Calculations in UPET with PET-OMAD-S give the volume per atom of one candidate at a time. The search covers 10 crystals that contain indium. The target is 11.45 Å³, within 0.70 Å³.

We already have the mean atomic mass for all candidates:

\begin{tabular}{lr}
\hline
candidate & mean atomic mass (u) \\
\hline
TaInO4 (Cmcm) & 60.0 \\
Ga5InAs4P2 (Pm) & 68.8 \\
GaIn3As3P (Pmm2) & 83.7 \\
ScAl2InN4 (R3m) & 33.7 \\
YInN2 (P2\_1/m) & 57.9 \\
Sc7InN8 (C2/m) & 33.8 \\
Ga2InN3 (Cmc2\_1) & 49.4 \\
GaInCu2Te4 (I-4) & 102.8 \\
GaIn3N4 (P3m1) & 58.8 \\
In4SbAs2P (R3m) & 95.2 \\
\hline
\end{tabular}

The choice is guided by earlier results. In crystals that contain indium, a higher mean atomic mass mostly comes with a larger volume per atom. The search begins with Ga2InN3. It gives 12.61 Å³. Too high. We move to a lower mean atomic mass and pick Sc7InN8 (33.8 u). The result is 11.32 Å³. It meets the tolerance. This crystal is the answer, found after two runs.